The target was a density of 6.32 g/cm³ for GeO2 (rutile), within 0.01 g/cm³, reached by varying the pressure. The calculations used PBEsol+D3(BJ) in GPAW 26.7.0. Runs were possible only at 0, 3, 6, 9 and 12 GPa.

The search started at 0 GPa, which gave 6.18 g/cm³.

It is known that pressure raises the density. Because the current value was too low, 6 GPa was chosen next. It gave 6.32 g/cm³.

This was close enough to 6.32 g/cm³ to end the search. In total it took two runs.